The question was at which thickness of a film with (110) faces the electron affinity of CaF2 (fluorite) reached 1.072 eV, within 0.004 eV. It was answered with LDA calculations in GPAW. Runs were available for 3.8, 9.4, 15.1 and 20.7 Å, and only for these.

The search began at 3.8 Å, which gave 1.429 eV. The value from the first run was too high. That run had used an extreme setting, so all remaining settings lay on one side of it, and 9.4 Å came next, giving 1.101 eV. Moving in the same direction, the next run was at 15.1 Å, which gave 1.074 eV. The search ended here, since the result was within the tolerance.

The runs described above are listed below in the order in which they were carried out.

| thickness (Å) | electron affinity (eV) |
|---|---|
| 3.8 | 1.429 |
| 9.4 | 1.101 |
| 15.1 | 1.074 |